Which of 11 crystals with the cubic perovskite structure has a lattice parameter a of 5.99 Å, within 0.05 Å? The candidates were calculated one at a time with SevenNet-l3i5 in SevenNet 0.13.0 to answer this.

Each candidate's mean atomic mass, available before the search, appears in the table below.

| candidate | mean atomic mass (u) |
|---|---|
| KPbBr3 | 97.2 |
| LaFeSe3 | 86.3 |
| GaBiO3 | 65.3 |
| CaNiH3 | 20.4 |
| ScAlO3 | 24.0 |
| KMgF3 | 24.1 |
| YTiO3 | 37.0 |
| LaAlS3 | 52.4 |
| LaCuO3 | 50.1 |
| LaGaO3 | 51.3 |
| RuBiO3 | 71.6 |

The choice of candidates was guided by a trend seen earlier for crystals with the cubic perovskite structure: where the mean atomic mass is higher, the lattice parameter a is mostly larger as well. The first calculation, for LaFeSe3, gives a lattice parameter a of 4.80 Å. Being too low, the result leads to KPbBr3, a candidate with a higher mean atomic mass of 97.2 u. Its calculation gives 5.97 Å. The value is close enough to 5.99 Å to identify this crystal as the one sought, after two runs.